Goal of this workflow: a lattice parameter a of 4.45 Å (within 0.02 Å) for AlIn3P4 (Pmm2), reached by adjusting the share of P replaced by Sb. Each run is a PBE calculation in VASP 6.6.1. Only the following settings are available for runs: 0, 25, 50, 75 and 100 %.

Running at 50 % first, we obtain 4.38 Å.

This is too low. To find out which way the value moves, we make a second run at 100 % and get 4.62 Å.

Going by a straight line through the two latest results, the target should be at roughly 65 %. So we take 75 %, the nearest available, and obtain 4.46 Å.

This is within the tolerance of the target, so the search stops here.

The table below lists every run described above, in the order they were carried out.

\begin{tabular}{lr}
\hline
share replaced (\%) & a (Å) \\
\hline
50 & 4.38 \\
100 & 4.62 \\
75 & 4.46 \\
\hline
\end{tabular}